The question here is which of 12 crystals with the spinel structure that contain oxygen has a density of 6.34 g/cm³, to within 0.10 g/cm³. We calculate the density for one candidate at a time with SevenNet-0+D3(BJ) in SevenNet 0.13.0. The following table lists the candidates together with their mean atomic mass, known beforehand.

```
candidate  mean atomic mass (u)
Zn2SnO4                   44.78
HfZn2O4                   53.32
In2CdO4                   58.01
ZnGa2O4                   38.40
Zn2GeO4                   38.20
Sc2CdO4                   38.05
Zn2PbO4                   57.42
Ga2CoO4                   37.48
MgIn2O4                   45.42
Ga2CdO4                   45.12
Mg2SiO4                   20.10
CdAl2O4                   32.91
```

Earlier results for crystals with the spinel structure that contain oxygen show that those with a higher mean atomic mass mostly have a higher density, which guides the choice. We start with HfZn2O4, which gives 7.50 g/cm³. This is above the target, so we move to a crystal with a lower mean atomic mass, namely Zn2SnO4 (44.78 u), which gives 6.30 g/cm³. The target is reached with Zn2SnO4, at 6.30 g/cm³. The search took two runs.